We wish to determine the pressure for which NbN (rock salt) has a shortest interatomic distance of 2.107 Å, allowing a tolerance of 0.005 Å. Each trial is a calculation with r2SCAN, carried out in the unnamed plane-wave code. The admissible settings for a run are -2, -1, 0, 1.8, 4.2, 9, 18, 30, 45 and 60 GPa. No other values can be treated.

Starting at 0 GPa, we obtain 2.206 Å. We know from physics that pressure usually brings the atoms closer together. With the present value too high, the appropriate next setting is 4.2 GPa, and the calculation there gives 2.197 Å. Drawing a straight line through the two most recent points, we expect the target at roughly 46.2 GPa. The closest setting we can use is 45 GPa. It gives 2.126 Å. A linear estimate from the last two results places the target near 55.9 GPa. We therefore run at 60 GPa, the nearest setting available, and obtain 2.107 Å. The result therefore meets the target within the tolerance. In total, four runs were needed.